**Which share of As replaced by P brings AlInAs2 (P-4m2) to the wanted band gap**

You wanted to know at which share of As replaced by P AlInAs2 (P-4m2) has a band gap of 1.234 eV, to within 0.030 eV. I ran r2SCAN in VASP at several settings to find out. All structures had been relaxed beforehand with PBEsol. Runs are possible at 0, 25, 50, 75 and 100 % and at no setting in between.

Starting at 25 %, the calculation gave 1.459 eV. Since the value was too high and a single run gives no direction, I tried 0 % next and got 1.243 eV. With that, the target of 1.234 eV is met within the tolerance, and the search is done.